The task is to find the biaxial strain in the (0001) plane that brings the minimum direct gap of ZrHfS4 (P-3m1) to 1.15 eV, within 0.02 eV. Each run is an LDA calculation in SIESTA. Only the settings 0, +1.5, +3 and +4.5 % are open to us.

At +3 %, the first run yields 1.04 eV.
We are below the target. To learn the direction, a second run is needed. At +4.5 % it gives 0.94 eV.
A linear estimate from the last two runs points to about +1.4 %. The closest setting we can use is +1.5 %. The result there is 1.14 eV.
That result is close enough to the target of 1.15 eV. The search stops here.